Problem: find the biaxial strain in the (10-10) plane at which the density of ScInO3 (P6_3/mmc) reaches 5.494 g/cm³ within 0.020 g/cm³. The density is calculated with PBEsol in VASP 6.6.1. The set of permitted settings is restricted to -3, -1.5, 0, +1.5 and +3 %.

A first calculation at -3 % returns 5.565 g/cm³. The setting 0 % is chosen next, since the value so far is too high and stretching a crystal usually lowers its density. The calculation at 0 % gives 5.399 g/cm³. The linear estimate based on the last two runs is -1.7 %. At -1.5 %, the nearest setting available, the result is 5.481 g/cm³. This meets the target: at -1.5 % the value is 5.481 g/cm³.